The task is to find the pressure that gives Nb (bcc) a lattice parameter a of 3.30 Å within 0.01 Å. Each run is a PET-OMat-S calculation in UPET. Calculations can only be done at 0, 3, 6 and 12 GPa.

Starting at 0 GPa, the result is 3.32 Å. So far the value is too high. The next setting follows from the fact that pressure usually shortens the lattice parameters, which points to 3 GPa. Its result is 3.30 Å. That meets the target within the tolerance, and the search ends there.